We search for the thickness of a film with (010) faces that brings the density of states near the Fermi level of MgCu2O3 (Pmmn) to 0.401 states/eV per atom. The tolerance is 0.008 states/eV per atom. All runs use PBE in Quantum ESPRESSO. We can run at 4.8, 9.5, 14.3 and 19 Å. No other settings are possible.

We start at 19 Å. The result is 0.387 states/eV per atom. The first run sat at the edge of the available settings. Its value came out too low. All remaining candidates lie on one side, and 9.5 Å is next. It yields 0.449 states/eV per atom. The target is bracketed by the runs at 9.5 Å and 19 Å. We run at 14.3 Å in between and get 0.406 states/eV per atom. This is close enough to the target of 0.401 states/eV per atom. The search is complete.

All runs described above are listed here in order.

```
thickness (Å)  DOS within 0.2 eV of the Fermi level (states/eV per atom)
19                                                                 0.387
9.5                                                                0.449
14.3                                                               0.406
```